I look for the pressure at which the density of AlNi (CsCl type) comes to 6.18 g/cm³, within 0.02 g/cm³, using PBEsol in GPAW. Only the settings 0, 1.5, 3 and 6 GPa can be calculated here.

Starting at 6 GPa, I get 6.24 g/cm³. The value so far is too high. Since pressure raises the density, I moved to 1.5 GPa, which gave 6.09 g/cm³. A linear estimate from the last two runs puts the target near 4.2 GPa, so I run at 3 GPa, the closest available setting. It gives 6.14 g/cm³. The closest result I obtained is 6.14 g/cm³, for 3 GPa. It is not within the tolerance of the target. The neighbouring settings 3 GPa and 6 GPa bracket 6.18 g/cm³, and a straight line between their results crosses it at about 4.2 GPa.